The task here is to find the biaxial strain in the (0001) plane at which ScGaO3 (R3c) has a band gap of 3.84 eV, allowing 0.02 eV either way. The calculations use r2SCAN in VASP. All structures come from an earlier relaxation with PBE. I can only run the calculation at the following settings: -2, -1, 0, +1 and +2 %.

My first run is at 0 %. The result is 4.20 eV. The value is too high. With only one run I cannot tell in which direction to move, so I try +1 % next and obtain 4.04 eV. The linear estimate from the last two runs puts the target at about +2.2 %. The nearest setting I can use is +2 %, and there I get 3.85 eV. That meets the tolerance, and the search is complete.

The following table gives all of these runs in the order in which I made them.

| strain (%) | band gap (eV) |
|---|---|
| 0 | 4.20 |
| 1 | 4.04 |
| 2 | 3.85 |